Among 10 crystals of space group P-3m1, we search for one with an effective electron mass of 0.08 mₑ within 0.02 mₑ, calculating each candidate separately with GLLB-SC in GPAW. Before these calculations, the structures were relaxed with a different method, PBE.

Values of band gap from earlier calculations are collected for all candidates in the following table.

| candidate | band gap (eV) |
|---|---|
| SrZn2N2 | 1.395 |
| Cd2PbSe2S | 0.701 |
| CsLi3O2 | 5.649 |
| BaSrMg4As4 | 2.385 |
| AlInCu2Se4 | 1.450 |
| BaSrMg4P4 | 2.555 |
| Y2O3 | 7.512 |
| Ba2MgBr6 | 5.760 |
| BaSrMg4Bi4 | 1.317 |
| Sc2AlN3 | 1.831 |

Among crystals of space group P-3m1, a larger band gap has mostly come with a larger effective electron mass in earlier results. The search used this to decide which candidate to try.

1. For the first candidate, CsLi3O2, the result is 0.58 mₑ.
2. The value lies above the target. The next candidate, BaSrMg4Bi4, has a smaller band gap of 1.317 eV and gives 0.07 mₑ.

This is within the tolerance, and the search ended after two runs with this crystal.